### Finding the biaxial strain in the (001) plane that gives ZrHfTi2Si4 (Pm) the wanted strain normal to the plane

What we want is the biaxial strain in the (001) plane at which ZrHfTi2Si4 (Pm) has a strain normal to the plane of -0.39 %, give or take 0.09 %. To find it, we run PET-OMat-S calculations in UPET. Before guessing, remember that the setting can only be -1, -0.5, +0.5 and +1 %, because those are the runs we are able to do.

The first run, at -1 %, gives 0.90 %.

With the value too high, and given that a crystal that is stretched in a plane usually gets thinner across it, the next setting to try is -0.5 %. It gives 0.44 %.

A linear estimate from the last two runs points to about +0.40 %. Taking the nearest available setting, +0.5 %, we get -0.43 %.

That is within the tolerance, so we stop.